The question to be answered is which of 13 point defects in crystals that contain oxygen has a change in volume per atom of 4.93 %, within 0.30 %. The change in volume per atom is calculated for one candidate at a time with r2SCAN in the unnamed code.

The distance to the site's neighbours of each candidate is known from earlier calculations and is listed in the table below.

```
candidate  crystal structure                                                              defect  mean distance to neighbours (Å)
HfO2                  Pca2_1                                           F-doped, cell of 24 atoms                            2.278
SnO2                    Pa-3                                          Te-doped, cell of 24 atoms                            2.167
ZnSnO3                   R-3                                          Nb-doped, cell of 40 atoms                            2.020
MgO2                    Pa-3                                          Br-doped, cell of 48 atoms                            2.204
WO3                   P6/mmm                                                            11.1% Mn                            1.850
OsO3               ReO3 type                                           H-doped, cell of 32 atoms                            1.901
IrWO5                   Amm2                                          Mo-doped, cell of 28 atoms                            1.941
AlWO4                   C2/m                                          Br-doped, cell of 36 atoms                            2.361
La2MgCoO6                R-3                                          Rh-doped, cell of 40 atoms                            1.971
LiNb3O8                 Cmcm                                          Pt-doped, cell of 48 atoms                            1.974
HfTi3O8                 Immm                                           V-doped, cell of 36 atoms                            1.950
Li2O                    Pnma                                          Rb-doped, cell of 48 atoms                            2.490
Cd2SO                   Cmmm  P-doped, +0.5% biaxial strain in the (110) plane, cell of 32 atoms                            2.542
```

Among point defects in crystals that contain oxygen, a larger distance to the site's neighbours has mostly been found to go with a larger change in volume per atom. The choice of candidates is guided accordingly.

The first candidate chosen is Pt-doped LiNb3O8. Its change in volume per atom is calculated as -0.33 %.

A value below the target calls for a crystal with a larger distance to the site's neighbours. The choice falls on Br-doped AlWO4 (2.361 Å), which yields 5.59 %.

A straight line through the last two results puts the target at a distance to the site's neighbours of about 2.318 Å. Of the remaining candidates, F-doped HfO2 comes nearest (2.278 Å), and it gives 1.03 %.

On the basis of the results obtained and the rule used to guide the search, the required crystal is expected to have a distance to the site's neighbours between 2.278 Å and 2.361 Å. None of the candidates not yet calculated falls within this interval. The closest value found is that of Br-doped AlWO4, 5.59 %, and the search is therefore ended after three runs.